Searching films with (11-20) faces for a target ionisation energy

We look for a crystal among 12 films with (11-20) faces with an ionisation energy of 5.39 eV. A result within 0.05 eV counts. Each candidate is calculated on its own with PBE+D3(BJ) in CP2K. The relaxation of the structures was done beforehand, with PBEsol.

The table below lists the band gap of each candidate. These values come from earlier calculations.

\begin{tabular}{lrrr}
\hline
candidate & crystal structure & film & band gap (eV) \\
\hline
GaAlN2(11-20) & P3m1 & 4.7 Å & 1.67 \\
In5Sb2As3(11-20) & R3m & 8.9 Å & 0.79 \\
Cd2HgSeS2(11-20) & P3m1 & 4.2 Å & 1.82 \\
CuCl(11-20) & wurtzite & 5.6 Å & 2.08 \\
HgZnTe2(11-20) & R3m & 8.9 Å & 1.14 \\
GaAs(11-20) & wurtzite & 12.0 Å & 1.18 \\
Al2PN(11-20) & R3m & 3.4 Å & 2.72 \\
In2AsN(11-20) & P3m1 & 3.9 Å & 1.39 \\
MgZn3O4(11-20) & R3m & 6.4 Å & 1.70 \\
CdZnS2(11-20) & R3m & 7.9 Å & 2.06 \\
In2PN(11-20) & P3m1 & 3.8 Å & 1.61 \\
Mg2ZnCdO4(11-20) & R-3m & 7.7 Å & 0.46 \\
\hline
\end{tabular}

For films with (11-20) faces, earlier results show that the band gap and the ionisation energy mostly rise together. So a larger band gap points to a higher ionisation energy. I chose candidates with this in mind.

The first candidate is Al2PN(11-20). Its ionisation energy comes out as 6.06 eV. That value is too high. We move to a smaller band gap and take Cd2HgSeS2(11-20), whose band gap is 1.82 eV. The result is 5.72 eV. From the last two results, a straight line suggests a band gap near 0.95 eV. We take In5Sb2As3(11-20), whose band gap is 0.79 eV. The result is 4.73 eV. We draw a straight line through the last two results. It meets the target at a band gap of about 1.48 eV. The nearest remaining crystal is In2AsN(11-20) (1.39 eV). Its result is 5.08 eV. Since the result is too low, we look for a larger band gap. MgZn3O4(11-20) has 1.70 eV. Its result is 5.77 eV. Fitting a straight line to the last two results, we expect the target at a band gap of about 1.53 eV. The best match left is In2PN(11-20), with 1.61 eV. This gives 5.36 eV. The value is close enough to 5.39 eV. This crystal is the answer.